Using VASP with r2SCAN, we search for the strain along [11-20] under uniaxial stress at which CsRbHfF6 (P3m1) reaches a band gap of 7.84 eV, within 0.01 eV. The crystal structures were relaxed beforehand with PBE, a different method from the one used for these values. Calculations are available only at the following settings: 0, +1, +2 and +3 %.

The search begins at 0 %, where the result is 7.90 eV.

Since the first run already sat at one end of the range of settings and its value was too high, the remaining candidates all lie on one side of it. Of these, +2 % comes next, and it gives 7.84 eV.

The search therefore ends after two runs, since the result is within the tolerance.